This entry records a search among 11 crystals of space group Cm that contain phosphorus for one with a formation energy of −0.159 eV/atom, within 0.010 eV/atom. Candidates are calculated one after another with PBE, using SIESTA. Each candidate's volume per atom is already known from earlier work and is given in the table below.

| candidate | volume per atom (Å³) |
|---|---|
| In4SbP3 | 29.1 |
| Al4SbP3 | 23.1 |
| Al5SbAs3P3 | 23.1 |
| Al5In3Sb4P2N2 | 23.8 |
| Al4In4SbAs3P4 | 26.1 |
| In4BiSbP2 | 32.6 |
| In5Sb2P3 | 30.6 |
| Al3GaSb3P | 27.9 |
| Bi2Sb2PClO4 | 19.1 |
| Ga4SbP3 | 23.3 |
| Al4In4Sb3AsP4 | 27.8 |

Earlier results for crystals of space group Cm that contain phosphorus show that those with a larger volume per atom mostly have a higher formation energy, which guides the choice of candidate. Starting with Ga4SbP3, the result is −0.312 eV/atom. Too low, so Al4In4Sb3AsP4 is chosen next for its larger volume per atom of 27.8 Å³. Its result is −0.249 eV/atom. The result falls short of the target, so a crystal with a larger volume per atom is needed. In5Sb2P3, with 30.6 Å³, gives −0.163 eV/atom. The target is met by In5Sb2P3, at −0.163 eV/atom, after three runs.